We set out to find which of 11 films with (001) faces that contain iodine has a band gap of 1.21 eV, within 0.10 eV, calculating the band gap with r2SCAN in VASP 6.6.1 for one candidate at a time.

As a starting point, the mean nearest-neighbour distance of each candidate, obtained in earlier calculations, is given in the table below.

```
candidate    crystal structure                    film  mean nearest-neighbour distance (Å)
AuTeI(001)              P2_1/c                  10.7 Å                               2.6387
NaIO4(001)              I4_1/a                   8.8 Å                               1.8868
NaI(001)             rock salt                  12.8 Å                               3.1847
InI(001)                  Cmcm                  11.7 Å                               3.1902
RbI(001)                     –  8 Å, Rb at the surface                               3.6300
CsBaI3(001)               Pnma                  10.1 Å                               3.5268
KI(001)                      –   8 Å, K at the surface                               3.4440
Cd2P3I(001)               C2/c                   3.7 Å                               2.4323
CaI2(001)                 Pnnm                   9.1 Å                               3.0401
CsI(001)             rock salt                  15.6 Å                               3.8671
TlI(001)                     –  8 Å, Tl at the surface                               3.1876
```

Among films with (001) faces that contain iodine, a larger mean nearest-neighbour distance has generally gone together with a larger band gap in earlier results, so the search was steered accordingly.

A first calculation, for InI(001), yielded a band gap of 2.06 eV. The result was too high. We therefore chose a candidate with a smaller mean nearest-neighbour distance, AuTeI(001) with 2.6387 Å, and obtained 1.26 eV. This is the crystal that was sought, so the search ended here after two runs.